**Screening of crystals of three elements for a target minimum direct gap**

To identify a crystal with a minimum direct gap of 2.55 eV (tolerance 0.09 eV) among 14 crystals of three elements, rev-vdW-DF2 calculations were run in CP2K 2026.2 for one candidate at a time.

Earlier calculations had given the formation energy of every candidate. These values are collected in the following table.

| candidate | formation energy (eV/atom) |
|---|---|
| W2TeS3 (Imm2) | -0.7430 |
| Sr2ZnAs2 (I4/mmm) | -0.8685 |
| W2Te3S (Cm) | -0.2006 |
| WSeS (R3m) | -0.7658 |
| Al4Se3S (P3m1) | -0.8384 |
| CsAgCl2 (P4/nmm) | -1.3763 |
| Cd2Bi2Se5 (P-3m1) | -0.4613 |
| GaAlN2 (R-3m) | -0.7660 |
| Bi2Te2S (R3m) | -0.3176 |
| BaLiAs (P-6m2) | -0.9809 |
| ZnSnN2 (Pna2_1) | -0.0203 |
| ScInN2 (R3m) | -0.9313 |
| BaGeBr4 (P4/nmm) | -1.6432 |
| Cd7Se5S2 (R3m) | -0.6174 |

Candidates were selected using the trend found earlier for crystals of three elements: a higher formation energy mostly came with a smaller minimum direct gap.

A first calculation for ScInN2 yielded a minimum direct gap of 0.89 eV.

The value was below the target. A crystal with a lower formation energy, BaGeBr4 at -1.6432 eV/atom, was calculated next and yielded 2.47 eV.

This value agreed with the target of 2.55 eV within the tolerance, and the crystal was taken as the one sought.